## Tuning the strain along [111] under uniaxial stress to reach a chosen minimum direct gap for TiNiGe (half-Heusler)

The exercise asked at which strain along [111] under uniaxial stress the minimum direct gap of TiNiGe (half-Heusler) reached 1.315 eV, within 0.009 eV. Calculations with PBEsol in FLEUR MaX-R8.1 were used to answer it. Before these calculations, the crystal structures had been relaxed with HSE06. The available settings were 0, +0.8, +1.6 and +2.4 %, and no calculations were made between or beyond them.

The search started with a run at 0 %, which gave 1.386 eV. With the first run at the end of the available range and its result too high, every remaining candidate lay on one side. We took +0.8 % next and obtained 1.341 eV.

Treating the last two results as lying on a straight line gave an estimate of about +1.26 %, so the next run was made at +1.6 %, yielding 1.295 eV. We found that the target of 1.315 eV fell between the results for +0.8 % and +1.6 %, which were adjacent settings. Neither was within the tolerance. The best available setting was therefore +1.6 %, with 1.295 eV, and a straight line between the two results suggested about +1.25 %.